Using LAMMPS with MEAM, several runs were made to find the pressure at which CoPd (R-3m) has a change in volume per atom of −1.0 %, allowing a difference of 0.1 %. Calculations can only be carried out at the following settings: 3, 6, 9 and 12 GPa.

A first run is made at 12 GPa, and it gives −3.9 %. Since the first result was too low and it came from the setting at the very end of the range, the search had to move in the only direction left. This led to 6 GPa, which gave −2.1 %.

From the last two runs, a straight line would reach the target near 2.3 GPa. Since the nearest available setting is 3 GPa, the next run uses it and gives −1.1 %. This meets the target of −1.0 % within the tolerance, and the search ends.